The task is to find the pressure that gives Mg3ZnO4 (Pm-3m) a volume per atom of 8.82 Å³. The result may differ from the target by 0.04 Å³. Each run uses rigid-ion Morse in LAMMPS. The available settings are limited to 0, 5, 10, 15 and 20 GPa.

We begin with a run at 0 GPa. This gives 9.41 Å³. The current value is too high. From physics, pressure lowers the volume per atom. The search therefore moves to 10 GPa. This run gives 8.94 Å³. The last step went the right way but not far enough. The next run is at 15 GPa, further on. It gives 8.75 Å³. The settings 10 GPa and 15 GPa are neighbours. The target of 8.82 Å³ lies between their results. Neither result is within the tolerance. The closer one comes from 15 GPa, with 8.75 Å³. A straight line between the two results reaches the target at about 13.2 GPa.

The following table collects every run described so far. The rows follow the order of the calculations.

| pressure (GPa) | volume per atom (Å³) |
|---|---|
| 0 | 9.41 |
| 10 | 8.94 |
| 15 | 8.75 |